Aim: among 12 crystals that contain cadmium, find one with a Debye temperature of 160.33 K (tolerance 6.00 K). Each candidate is calculated in turn with PET-MAD-S 1.6, using UPET.

The table gives the mean atomic mass of every candidate, already known before the search.

| candidate | structure | mean atomic mass (u) |
|---|---|---|
| Mg3CdSeS3 | Pmm2 | 45 |
| Cs2CdPbBr6 | Fm-3m | 106 |
| CdAuSn2 | P-3m1 | 137 |
| CaCd | CsCl type | 76 |
| Na2CdSi | F-43m | 47 |
| Cd2HgSe3 | P3m1 | 110 |
| ZnCd2N2 | I4/mmm | 64 |
| ZnCdTe2 | I-42d | 108 |
| ZnCdTeSe | P3m1 | 96 |
| Mg3Zn5CdSe9 | P31m | 68 |
| Ga2CdS4 | Ama2 | 54 |
| Zn3Cd2PbSe6 | Cm | 92 |

Past results for crystals that contain cadmium: where the mean atomic mass is higher, the Debye temperature is mostly lower. Choosing candidates on that basis. The first crystal calculated is Ga2CdS4, giving 268.35 K. The value is too high, so the next pick has a higher mean atomic mass. ZnCdTe2, with 108 u, gives 186.08 K. That is above the target. Moved to a higher mean atomic mass with Cd2HgSe3, at 110 u. Result: 164.30 K. This crystal meets the target of 160.33 K. Search ended after three runs.